Locating a required net spin moment per atom among crystals of space group R-3m

This search aims to identify, among 8 crystals of space group R-3m, one whose net spin moment per atom equals 1.493 μB within 0.030 μB. The net spin moment per atom of each candidate is computed individually with PBE in FLEUR. The underlying structures are those obtained from an earlier relaxation with LDA.

Earlier calculations provide the density of states near the Fermi level for every candidate. These values are given in the following table.

| candidate | DOS within 0.2 eV of the Fermi level (states/eV per atom) |
|---|---|
| NaSmS2 | 1.7 |
| NiPd | 1.5 |
| Sm2YZn4Cd | 1.9 |
| FeW3 | 0.8 |
| TaCrC2 | 0.6 |
| CoNiPt2Si2 | 0.7 |
| CoPt | 1.0 |
| NiPt | 1.4 |

Earlier results show a trend for crystals of space group R-3m: those with a higher density of states near the Fermi level mostly have a larger net spin moment per atom. Candidates are chosen with this in mind.

The first crystal taken up is CoNiPt2Si2, and its net spin moment per atom is found to be 0.308 μB.

Since the value falls short of the target, the next candidate should have a higher density of states near the Fermi level. The calculation for Sm2YZn4Cd, whose density of states near the Fermi level is 1.9 states/eV per atom, gives 1.505 μB.

This satisfies the tolerance, so the crystal is the one sought. The search required two runs in total.